**Screening crystals of space group Cm that contain oxygen for a target effective electron mass**

Calculations with PBEsol in ABINIT, one candidate at a time, look for an effective electron mass of 0.400 mₑ within 0.007 mₑ among 8 crystals of space group Cm that contain oxygen.

Known band gaps of the candidates, taken from earlier calculations, are listed below.

| candidate | band gap (eV) |
|---|---|
| Li3Al2GaO6 | 1.516 |
| BaSrTiPbO6 | 1.622 |
| Al3InO6 | 1.490 |
| KPH2SeO3 | 3.874 |
| LuGa3O6 | 2.272 |
| ScAl3O6 | 3.470 |
| Ga3InO6 | 1.848 |
| KPTeH2O3 | 2.939 |

In earlier results for crystals of space group Cm that contain oxygen, band gaps and effective electron masses mostly rise together: a larger band gap usually means a larger effective electron mass. This guides the choice. First candidate: Li3Al2GaO6, 0.384 mₑ. Since the result falls short, the next pick has a larger band gap: BaSrTiPbO6 at 1.622 eV, yielding 0.396 mₑ. This crystal is the one looked for, and the search ends here.